The question is which pressure gives Co2NiRuSi8 (Cm) a density of 5.44 g/cm³, to within 0.02 g/cm³. I answered it with r2SCAN calculations in VASP 6.6.1. Runs are only available at 0, 4, 8 and 12 GPa.

First run at 12 GPa, result 5.58 g/cm³.
So far the result is too high. Because pressure raises the density, the setting moves to 8 GPa, which gives 5.48 g/cm³.
Right direction, but not far enough, so next is 4 GPa: 5.38 g/cm³.
4 GPa and 8 GPa sit next to each other and their results straddle 5.44 g/cm³, but both fall outside the tolerance. The nearer one is 8 GPa, at 5.48 g/cm³. A linear estimate between them gives roughly 6.4 GPa.